Among 12 crystals that contain oxygen, I searched for one whose volume per atom equals 13.059 Å³ to within 0.200 Å³, using PBEsol calculations in VASP, one candidate at a time. The mean atomic mass of each candidate is already known and is listed in the following table.

| candidate | structure | mean atomic mass (u) |
|---|---|---|
| MgZnSn2O4 | P3m1 | 48.89 |
| FeAgS2O8 | C2/m | 29.65 |
| Ba2Mn2Sb2O | P6_3/mmc | 92.01 |
| TiMn2MoO7 | Cm | 33.24 |
| Li4SnO4 | P-1 | 23.39 |
| NaNiO2 | P6_3/mmc | 28.42 |
| NaNO3 | R3m | 17.00 |
| SrNb2Sn3O9 | P-3m1 | 51.57 |
| La2YScO6 | P-3m1 | 50.77 |
| Sr2ZrO4 | I4/mmm | 47.21 |
| VGaO4 | Cmmm | 30.78 |
| Ba2AlRuO6 | Fm-3m | 49.87 |

Earlier results for crystals that contain oxygen show that those with a higher mean atomic mass mostly have a larger volume per atom. I used this to guide the choice of the next candidate.

The volume per atom of MgZnSn2O4, the first candidate, is 15.066 Å³.

Because this is too high, I picked TiMn2MoO7 next, with a lower mean atomic mass (33.24 u). The calculation yields 13.075 Å³.

The search therefore ends here, with this crystal as the one sought.